To find the biaxial strain in the (11-20) plane at which AlGa2P3 (P3m1) has an in-plane stress of 1.7 GPa, within 0.2 GPa, a series of PBE calculations was run in VASP. Only the settings -1, -0.5, +0.5 and +1 % were available for the runs.

The search begins at +0.5 %, with a result of 0.9 GPa. At this point the result is too low. It is known that more stretching needs more tensile stress. This points the search toward +1 %, where the value is 1.7 GPa. The result lies within the tolerance, and the search is complete after two runs.